## Searching crystals of two elements for a crystal with the wanted longitudinal speed of sound

Which of 14 crystals of two elements has a longitudinal speed of sound of 6.48 km/s, to within 0.20 km/s? I answer it with RPBE in SIESTA, one candidate after another. Here is the known mean atomic mass of every candidate.

```
candidate    structure  mean atomic mass (u)
HgTe          wurtzite                 164.1
WO3          ReO3 type                  58.0
NiSi2         fluorite                  38.3
WS3          ReO3 type                  70.0
ZrO2          I4_1/amd                  41.1
AlCo         CsCl type                  43.0
CdSe       zinc blende                  95.7
GaAs              Pa-3                  72.3
ZnTe       zinc blende                  96.5
HfN          NiAs type                  96.2
GaAs         rock salt                  72.3
MgPb3            P-6m2                 161.5
AlRu         CsCl type                  64.0
MgCd3            P-6m2                  90.4
```

Among crystals of two elements, a higher mean atomic mass mostly goes with a lower longitudinal speed of sound, according to earlier results. That guides which candidate I try.

My first calculation is for GaAs (rock salt) and gives 3.94 km/s.

The result falls short, so a crystal with a lower mean atomic mass comes next. For ZrO2 (41.1 u) I get 6.77 km/s.

Going by a straight line through the last two results, the target lies near a mean atomic mass of 44.3 u. The closest remaining candidate is AlCo, at 43.0 u, which gives 7.14 km/s.

AlCo goes the wrong way, contrary to the rule of thumb. The mean atomic mass alone does not decide the result. Since the result lies above the target, I pick WO3, whose mean atomic mass is higher at 58.0 u. It gives 7.67 km/s.

The value for WO3 moves away from the target, which shows that the mean atomic mass is not the whole story. Since the result lies above the target, I pick WS3, whose mean atomic mass is higher at 70.0 u. It gives 5.78 km/s.

The linear estimate from the last two results points to a mean atomic mass of about 65.6 u. AlRu is nearest among those left, with 64.0 u, and comes out at 6.57 km/s.

That is within the tolerance, so this is the crystal the search was for.